**Picking from films that contain chlorine a crystal with the right electron affinity**

Here is the search for an electron affinity of 1.0 eV, within 0.1 eV, among 12 films that contain chlorine. The electron affinity was calculated for one candidate at a time, with r2SCAN in GPAW 26.7.0. The candidates' band gaps, from calculations done earlier, are set out in this table:

| candidate | crystal structure | film | band gap (eV) |
|---|---|---|---|
| AgCl(001) | rock salt | 5.4 Å | 1.883 |
| Cs2SnCl6(110) | Fm-3m | 14.6 Å | 3.176 |
| CaBrCl(110) | P2/m | 7.1 Å | 5.226 |
| Rb2SnCl6(111) | Fm-3m | 5.8 Å | 3.463 |
| RbK2Cl3(010) | Immm | 6.4 Å | 5.622 |
| SrCaPCl(110) | P4/mmm | 9.1 Å | 1.184 |
| CaCl2(111) | fluorite | 3.8 Å | 5.695 |
| Mg2PCl(11-20) | P-6m2 | 13.4 Å | 2.002 |
| Li2HCl(11-20) | R-3m | 11.6 Å | 4.231 |
| Cs2TeCl6(111) | Fm-3m | 12.1 Å | 2.968 |
| CsClO4(001) | F-43m | 12.1 Å | 6.348 |
| MgCdAsCl(11-20) | P3m1 | 4.4 Å | 1.678 |

I chose candidates with one trend in mind: in earlier results for films that contain chlorine, those with a larger band gap tend to have a smaller electron affinity.

1. I started with CaCl2(111), which came out at 2.0 eV.
2. Being above the target, this pointed towards a larger band gap, so I took CsClO4(001) next, with a band gap of 6.348 eV, and got 1.0 eV.

This crystal fits the target, so no further candidates needed checking.